Finding the pressure that gives AlB3N4 (Imm2) a target minimum direct gap

For AlB3N4 (Imm2), the minimum direct gap should come to 3.17 eV, within 0.01 eV. Calculations with r2SCAN in the unnamed plane-wave code determine the pressure needed. A relaxation with r2SCAN+rVV10 preceded these calculations and fixed the structures. Calculations are available only at the following settings: 0, 1, 2 and 4 GPa.

The search begins at 0 GPa, with a result of 3.33 eV.

Starting at an extreme setting gave a value above the target. The remaining candidates therefore all lie on one side, and 1 GPa is tried next. The result is 3.27 eV.

A straight line through the last two runs reaches the target at about 2.7 GPa. The nearest available setting is 2 GPa, which gives 3.23 eV.

The linear estimate from the last two runs is about 3.5 GPa. We take 4 GPa, the nearest setting available, and obtain 3.16 eV.

With 3.16 eV at 4 GPa, the target of 3.17 eV is met. The search took four runs.